## The band gap of Sn3Se4S2 (single layer) as a function of biaxial strain in its plane

The question is at which biaxial strain in its plane the band gap of Sn3Se4S2 (single layer) reaches 1.63 eV, within 0.01 eV. Calculations with HSE06 in VASP 6.6.1 answer it. Structural relaxation preceded these calculations and used PBEsol. Calculations are available only at -0.8, 0, +0.8 and +1.6 %, so the answer must be chosen from these settings.

Starting at 0 % gives 1.57 eV.

With the value below the target and no slope available from one run, a second run is made at +1.6 %, giving 1.63 eV. With this result inside the tolerance, the search stops.